I wanted to find out which of 13 crystals that contain magnesium had a band gap of 3.5 eV, within 0.2 eV. The candidates were calculated one at a time with HSE06@PBE in GPAW 26.7.0. The crystal structures used here had been relaxed beforehand with PBEsol. The mean atomic mass of each candidate was already known and is listed in the following table.

```json
[
  {"candidate": "CaMg2BiAs", "structure": "P3m1", "mean atomic mass (u)": 75},
  {"candidate": "MgZn4CdO6", "structure": "Cm", "mean atomic mass (u)": 41},
  {"candidate": "NaMgF3", "structure": "Cmcm", "mean atomic mass (u)": 21},
  {"candidate": "MgZnAl4S8", "structure": "F-43m", "mean atomic mass (u)": 32},
  {"candidate": "Mg3Te2Se", "structure": "P-3m1", "mean atomic mass (u)": 68},
  {"candidate": "Ba2MgWO6", "structure": "Fm-3m", "mean atomic mass (u)": 58},
  {"candidate": "Mg2TeS", "structure": "R3m", "mean atomic mass (u)": 52},
  {"candidate": "MgAlGa3CdS8", "structure": "R3m", "mean atomic mass (u)": 45},
  {"candidate": "MgZn2Cd3O6", "structure": "C2", "mean atomic mass (u)": 49},
  {"candidate": "Mg3ZnO4", "structure": "Cmmm", "mean atomic mass (u)": 25},
  {"candidate": "Mg3Hg3Se4S2", "structure": "Cm", "mean atomic mass (u)": 88},
  {"candidate": "MgZn2In2O6", "structure": "R3m", "mean atomic mass (u)": 44},
  {"candidate": "Mg3CdHgSe4S", "structure": "Pm", "mean atomic mass (u)": 73}
]
```

Since earlier results for crystals that contain magnesium mostly paired a higher mean atomic mass with a smaller band gap, this was used to decide which candidate to try.

The first candidate was MgZn2In2O6, with a calculated band gap of 2.2 eV.

This was too low, so a crystal with a lower mean atomic mass was chosen next: MgZnAl4S8, whose mean atomic mass was 32 u. It gave 3.5 eV.

This matched the target of 3.5 eV, and the search was stopped.